## Controlling the density of Zn2SiO4 (I-42d) with the biaxial strain in the (001) plane

The question here is at which biaxial strain in the (001) plane the density of Zn2SiO4 (I-42d) comes to 4.509 g/cm³, to within 0.005 g/cm³. Calculations with PBE in VASP are used to find it. We are restricted here to a fixed set of settings, namely -3, -2, -1 and 0 %.

We begin at -2 %, which gives 4.540 g/cm³. The result is too high. Physics helps with the next choice here: stretching a crystal usually lowers its density. Following this, we move to 0 %, which gives 4.476 g/cm³. A straight line through the last two runs reaches the target at about -1.0 %. The nearest setting available is -1 %, which gives 4.507 g/cm³. That lies close enough to the target of 4.509 g/cm³, and the search is complete after three runs.